To find which of 8 crystals that contain nitrogen reaches a band gap of 0.7 eV within 0.1 eV, candidates are calculated in turn with PBEsol in GPAW 26.7.0. Before these calculations, all structures were relaxed with rVV10.

For all candidates, the mean atomic mass is known in advance, as shown below.

| candidate | structure | mean atomic mass (u) |
|---|---|---|
| AlB2AsN2 | Cm | 25 |
| GaInBN3 | Amm2 | 40 |
| AlGaBN3 | Amm2 | 25 |
| AlB2SbN2 | Cm | 33 |
| AlB2PN2 | Cm | 18 |
| Ga2InN3 | Fmm2 | 49 |
| AlGa2N3 | Fmm2 | 35 |
| AlGa4InN6 | Cmm2 | 42 |

Among crystals that contain nitrogen, a higher mean atomic mass has mostly gone together with a smaller band gap in earlier results, and the search uses this as a guide.

The first candidate is AlGaBN3, and its band gap comes out as 2.0 eV. As the result exceeds the target, we turn to a crystal with a higher mean atomic mass, namely AlGa4InN6 (42 u), which yields 0.7 eV. This is the crystal the search was looking for, so no further candidates need to be checked.